The task is to find the biaxial strain in the (111) plane at which Pt (fcc) has a density of 21.836 g/cm³, within 0.030 g/cm³. For this, calculations are made with LDA in GPAW 26.7.0. Calculations can be run only at the following settings: -1.2, 0, +1.2 and +2.4 %.

The first run is made at 0 %, and a value of 22.053 g/cm³ is obtained. A value that is too high has been obtained. As stretching a crystal usually lowers its density, the next run is made at +2.4 %. This run yields 21.625 g/cm³.

The next setting is found with a straight line through the last two runs, which meets the target at about +1.2 %. At +1.2 %, the nearest setting available, a value of 21.846 g/cm³ is obtained. The difference from the target, 21.836 g/cm³, is now within the tolerance, so the search can be ended.